## Searching among films that contain sulfur for a given ionisation energy

One at a time, candidates from 10 films that contain sulfur are calculated with PBEsol in VASP 6.6.1, until one shows an ionisation energy of 6.179 eV within 0.060 eV.

The table below lists the mean nearest-neighbour distance of every candidate, taken from earlier calculations.

| candidate | crystal structure | film | mean nearest-neighbour distance (Å) |
|---|---|---|---|
| Zn2Hg2TeS3(11-20) | – | 8 Å, Te at the surface | 2.3726 |
| Mg2Zn2SeS3(11-20) | P3m1 | 9.8 Å | 2.3438 |
| AlAuS3(010) | Cc | 5.6 Å | 2.2476 |
| ZnCd2Hg2S5(100) | Imm2 | 4.1 Å | 2.3928 |
| Hg5TeSe2S2(100) | Imm2 | 8.7 Å | 2.5674 |
| Sr4Se3S(10-10) | R-3m | 5.0 Å | 2.8954 |
| LiYS2(11-20) | R-3m | 3.9 Å | 2.4131 |
| ZrSiS(100) | P4/nmm | 7.0 Å | 2.5099 |
| CaMgS2(11-20) | R-3m | 3.8 Å | 2.4593 |
| Mg3TeSeS(11-20) | P3m1 | 4.2 Å | 2.4715 |

Earlier results for films that contain sulfur show that those with a larger mean nearest-neighbour distance mostly have a lower ionisation energy. This guides the choice of the next candidate. The search starts with Sr4Se3S(10-10), whose ionisation energy comes out as 3.473 eV. To bring the value up, a crystal with a smaller mean nearest-neighbour distance is chosen: Mg2Zn2SeS3(11-20), at 2.3438 Å. It gives 5.946 eV. A linear estimate places the target at a mean nearest-neighbour distance of about 2.2918 Å. The nearest candidate still available is AlAuS3(010), with 2.2476 Å, and its result is 6.186 eV. With this result the target is met, and the search among the crystals is complete.